Share of Ge replaced by C required for a given mean nearest-neighbour distance of Si3Ge4Sn (Cm)

Question: at which share of Ge replaced by C does the mean nearest-neighbour distance of Si3Ge4Sn (Cm) reach 2.24 Å, within 0.03 Å? Calculations with PET-MAD-S 1.6 in UPET 0.3.1 are used to answer it. Runs are possible only at the following settings: 0, 25, 50, 75 and 100 %.

At 75 %, the first calculation yields 1.98 Å. Since the value is too low and its dependence on the setting is not yet known, a second run is made at 50 %. It gives 2.09 Å. By a linear estimate through the last two points, the target lies at about 16 %. The next run uses 25 % and yields 2.23 Å. The result matches 2.24 Å within the tolerance. The search ends here.